Target volume per atom for Fe6CoPt (P4/mmm): search over biaxial strain in the (100) plane

Calculations with PET-OMat-S in UPET 0.3.1 are used to determine the biaxial strain in the (100) plane at which the volume per atom of Fe6CoPt (P4/mmm) equals 12.468 Å³, within 0.020 Å³. Runs can be performed at -0.8, 0, +0.8 and +1.6 %, and at no other setting.

The search starts at 0 %, with a result of 12.339 Å³. It is known that stretching a crystal usually gives it more volume. As the value was too low, the search moved to +0.8 %, and the result was 12.461 Å³. With 12.461 Å³ at +0.8 %, the target of 12.468 Å³ is met. In total, two runs were made.